The question addressed here is at which pressure the minimum optical phonon frequency of LaScO3 (P3m1) reaches 145.8 cm⁻¹, within 1.0 cm⁻¹, and it is answered by PBEsol calculations in VASP. Calculations are available only at 0, 3, 6 and 12 GPa, so the answer can be given only in terms of these settings.

Starting at 0 GPa, the first run returns 133.7 cm⁻¹. The opening run used a setting at the limit of the range, and its value turned out to be too low. This left only one side of the range open, so the search moved on to 3 GPa, where the value was 140.3 cm⁻¹.

Drawing a straight line through the two most recent runs places the target at roughly 5.5 GPa, so the next run is made at the nearest available setting, 6 GPa, and gives 146.2 cm⁻¹. Since this agrees with the target of 145.8 cm⁻¹ within the tolerance, no further runs are needed.